Finding the strain along [0001] under uniaxial stress that gives Co3Cu2 (P-3m1) the wanted density

We look for the strain along [0001] under uniaxial stress that gives Co3Cu2 (P-3m1) a density of 8.87 g/cm³, within 0.01 g/cm³. Each run is a MACE-MPA-0 calculation in MACE. You can run the calculation at 0, +1.2, +2.4 and +3.6 %, but at no other setting.

We start at 0 %. The result is 8.93 g/cm³. So far the result is too high. We use a known fact here: stretching a crystal usually lowers its density. This points to +2.4 %, which gives 8.80 g/cm³. From the last two runs, a straight line points to about +1.1 %. We use +1.2 %, the nearest available setting. The result is 8.87 g/cm³. This lies within the tolerance. The search took three runs.

The following table gives each run from the steps above, in the order they were made.

| strain (%) | density (g/cm³) |
|---|---|
| 0 | 8.93 |
| 2.4 | 8.80 |
| 1.2 | 8.87 |